**Finding the pressure that gives KF (rock salt) a target band gap**

We want the pressure at which KF (rock salt) has a band gap of 9.585 eV, to within 0.050 eV. The runs use PBE0 in Quantum ESPRESSO. Structure relaxation was done separately, with PBEsol. The available settings are 0, 3, 6 and 9 GPa. There are no runs at any other setting.

We start at 0 GPa. That gives 9.136 eV. We started at one end of the settings and landed too low. So the search continues on the only side left, with 3 GPa, giving 9.584 eV. Inside the tolerance. The search finishes after two runs.